Calculations with HSE06 in VASP were run on one candidate at a time to find which of 13 films that contain aluminium had a surface energy of 0.42 J/m², within 0.04 J/m². Earlier calculations had already given mean nearest-neighbour distance for every candidate. These values are listed below.

| candidate | crystal structure | film | mean nearest-neighbour distance (Å) |
|---|---|---|---|
| Al4Sb2AsP(010) | Cm | 8.3 Å | 2.45 |
| AlCdAsSe(11-20) | R3m | 4.1 Å | 2.43 |
| ZnAlSbTe(11-20) | R3m | 8.7 Å | 2.63 |
| Al2AsP(100) | Pmn2_1 | 3.9 Å | 2.32 |
| CaAl2O4(010) | P2_1/m | 3.8 Å | 1.92 |
| Al3Ga3Sb2As3P(010) | Cm | 18.4 Å | 2.45 |
| AlGa2As2P(010) | Imm2 | 5.9 Å | 2.39 |
| AlBPN(11-20) | P3m1 | 9.5 Å | 1.71 |
| NbAlO4(010) | P2_12_12 | 7.4 Å | 1.86 |
| Al2BAs3(010) | Imm2 | 11.4 Å | 2.22 |
| AlInP2(110) | I-42d | 4.0 Å | 2.34 |
| Al4GaAsP4(010) | Cm | 7.8 Å | 2.34 |
| InAlN2(010) | Pna2_1 | 16.6 Å | 1.93 |

For films that contain aluminium, earlier results indicated that surface energy mostly fell as mean nearest-neighbour distance rose, with a larger mean nearest-neighbour distance giving a lower surface energy. Candidates were chosen accordingly.

1. Al4GaAsP4(010) was calculated first and gave 0.91 J/m².
2. Since the last result exceeded the target, ZnAlSbTe(11-20) was tried next, as its mean nearest-neighbour distance of 2.63 Å was larger. It gave 0.44 J/m².

This crystal met the tolerance, and the search ended with it. In total, two runs were made.